### Mo2TeS3 (single layer): choosing the share of S replaced by Se to reach a given lattice parameter b

The question here is at which share of S replaced by Se the lattice parameter b of Mo2TeS3 (single layer) reaches 5.608 Å, within 0.010 Å. I answered it with PBEsol calculations in Quantum ESPRESSO 7.5. I could run the calculations only at the following settings: 0, 33.3, 66.7 and 100 %.

I began at 0 %, which gave 5.550 Å. At the extreme setting used first, the result came out too low. This left settings on one side only, and the following run, at 66.7 %, gave 5.688 Å. The last two runs, joined by a straight line, point to about 28 %. I therefore calculated at 33.3 % and obtained 5.613 Å. The result meets the target of 5.608 Å within the tolerance, which ended the search after three runs.